Among 12 crystals that contain sulfur, one with a Debye temperature of 404.09 K within 7.00 K is sought. Each candidate is calculated separately using PBEsol in the unnamed plane-wave code.

Earlier calculations provide the mean nearest-neighbour distance for all candidates, as listed below.

| candidate | structure | mean nearest-neighbour distance (Å) |
|---|---|---|
| CdHg2Se2S | Cmc2_1 | 2.57 |
| Al2Cu2S3O | Pm | 2.08 |
| MgMnCu4Si2S8 | Pm | 2.21 |
| ZnCuS2 | P-4m2 | 2.25 |
| Hg2SnS3 | P-3m1 | 2.75 |
| Cd4SeS3 | P3m1 | 2.53 |
| Ga2CuPSeS | C222_1 | 2.31 |
| In2TeS2 | Cc | 2.51 |
| Sn3Se2S | Immm | 2.91 |
| ZnAg2GeSe2S2 | Fmm2 | 2.36 |
| AlGaP2S8 | C2 | 2.09 |
| Pb3Se2S | Immm | 2.99 |

Among crystals that contain sulfur, a larger mean nearest-neighbour distance has mostly gone together with a lower Debye temperature in earlier results, and the choice was made accordingly.

Starting with CdHg2Se2S, the calculated Debye temperature is 160.00 K. The value is below the target, and AlGaP2S8, with a smaller mean nearest-neighbour distance of 2.09 Å, is tried next. It gives 298.12 K. The value is under the target. Next is Al2Cu2S3O, whose mean nearest-neighbour distance is smaller, at 2.08 Å. The result is 401.41 K. Al2Cu2S3O meets the target with 401.41 K.